This part of the data set records a search for the share of Sc replaced by Al that brings the lattice parameter a of YSc5N6 (P2/m) to 5.495 Å, to within 0.005 Å, using calculations with PBEsol in VASP 6.6.1. Runs can be carried out at 0, 40, 60, 80 and 100 % and at no other settings.

A first calculation at 0 % returns 5.565 Å.

The search began at one end of the settings, where the result turned out too high. Only one direction was left open after that, and the following run, at 40 %, gave 5.494 Å.

This meets the target of 5.495 Å within the tolerance, and the search stopped after two runs in total.